Calculations with r2SCAN in the unnamed code were used to find the share of S replaced by Se at which the refractive index of NaYS2 (R-3m) is 2.31, within 0.01. There are no runs outside 0, 33.3, 50, 83.3 and 100 %, so intermediate settings cannot be checked.

Starting at 83.3 % gives 2.29. That is too low, and one run does not show which direction helps, so I ran 100 % as well: 2.31. That is close enough to 2.31 to be within the tolerance, so no further runs are needed.